### Matching a wanted elastic constant C11 across crystals of four elements

The search covers 12 crystals of four elements and looks for an elastic constant C11 of 352 GPa, allowing 10 GPa. Candidates are calculated singly with PBEsol, using the unnamed code. For each candidate, the volume per atom is known from previous calculations. The values are as follows.

| candidate | structure | volume per atom (Å³) |
|---|---|---|
| ZrHfSn2O6 | R3m | 14.3 |
| Nb4WC2N3 | P-6m2 | 10.7 |
| Sr3BPO3 | P6_3/mmc | 18.6 |
| SrTi2GeO6 | P4/mmm | 11.5 |
| Th2PIO2 | P4mm | 21.0 |
| Ga2In4As3N3 | P3m1 | 19.6 |
| AlGaBP3 | P3m1 | 17.3 |
| ZrHfAsC | P3m1 | 15.8 |
| Mg2Zn2TeS3 | P3m1 | 23.0 |
| AlIn5As3P3 | P3m1 | 25.8 |
| Al2GaInSb4 | P-4m2 | 30.3 |
| BaSrHf2O6 | Fm-3m | 14.1 |

For crystals of four elements, a larger volume per atom has mostly been found together with a lower elastic constant C11 in earlier results. The search uses this to decide which candidate to calculate next.

The first calculation, for Al2GaInSb4, yields 92 GPa.

With the last result too low, Ga2In4As3N3 is chosen next for its smaller volume per atom of 19.6 Å³. Its calculation gives 116 GPa.

This is too low, so the next candidate should have a smaller volume per atom. The choice is Nb4WC2N3, whose volume per atom is 10.7 Å³, and it gives 577 GPa.

A straight line through the last two results puts the target at a volume per atom of about 15.0 Å³. Of the remaining candidates, ZrHfSn2O6 comes closest with 14.3 Å³, and it gives 236 GPa.

Drawing a straight line through the two most recent results places the target near a volume per atom of 13.1 Å³. The nearest remaining crystal is BaSrHf2O6, at 14.1 Å³, which yields 353 GPa.

With this value the crystal meets the requirement, and no further candidates need to be calculated.